The question addressed here is which pressure gives TiSi2 (Fddd) a density of 4.228 g/cm³, with a tolerance of 0.008 g/cm³. The answer is obtained from PBE calculations in VASP 6.6.1. Calculations are available only at the following settings: 0, 2, 4 and 6 GPa.

The first run, at 0 GPa, gives 4.063 g/cm³. With the value too low, the relation that pressure raises the density determines the side on which to continue. The run at 2 GPa returns 4.120 g/cm³. The straight line through the two latest results crosses the target at about 5.8 GPa. Accordingly, the next run is made at 6 GPa, the closest available setting. It gives 4.226 g/cm³. The deviation from 4.228 g/cm³ is within the tolerance. The search is therefore complete after three runs.